The aim is to find the biaxial strain in the (0001) plane that brings the mean nearest-neighbour distance of AlGaAsN (P3m1) to 2.0324 Å within 0.0009 Å, using LDA calculations performed in SIESTA. The available runs are restricted to the settings -3, -2, -1 and 0 %.

At 0 %, the first run yields 2.0505 Å. As the current value is too high and stretching a crystal usually moves its atoms apart, the search moves to -2 %. The result there is 2.0380 Å. Drawing a straight line through the two most recent results gives about -2.9 % for the target. The run at -3 %, the nearest available setting, gives 2.0320 Å. The value is within the tolerance of the target, so the search stops here, after three runs in total.